**Which of the crystals of space group Imm2 that contain tin has the wanted maximum zone-centre phonon frequency without LO shift?**

The goal here is to find, among 14 crystals of space group Imm2 that contain tin, a crystal with a maximum zone-centre phonon frequency without LO shift of 432.5 cm⁻¹, within 30.0 cm⁻¹. Each candidate is calculated separately with PET-OMat-S in UPET 0.3.1.

The table below collects the bulk modulus of the candidates, taken from earlier calculations.

| candidate | bulk modulus (GPa) |
|---|---|
| Ge2Sn3C | 56.92 |
| Si7Ge3Sn4 | 59.87 |
| Ge5SnPb4 | 38.32 |
| Ge2Sn3Pb | 37.43 |
| Hf2SiSnO8 | 202.32 |
| Si4GeSn5 | 50.29 |
| GeSn5C4 | 92.58 |
| Si2GeSnC2 | 92.36 |
| Si2Ge3Sn | 60.37 |
| GeSnPb | 36.07 |
| Si9Sn | 78.98 |
| Si2Ge3SnN8 | 221.09 |
| Ge2Sn5C3 | 75.32 |
| Si3GeSn2 | 57.68 |

For crystals of space group Imm2 that contain tin, a higher bulk modulus has mostly gone together with a higher maximum zone-centre phonon frequency without LO shift in earlier results, and this helps us decide which candidate to try.

The search starts with Ge5SnPb4, which gives 196.1 cm⁻¹. Since the result is below the target, we look for a higher bulk modulus. Si2GeSnC2, at 92.36 GPa, gives 844.0 cm⁻¹. Drawing a straight line through the previous two points, the target should be near a bulk modulus of 58.04 GPa. The nearest remaining candidate is Si3GeSn2, at 57.68 GPa, which gives 424.6 cm⁻¹. This crystal is the one we were looking for, so the search ends after three runs.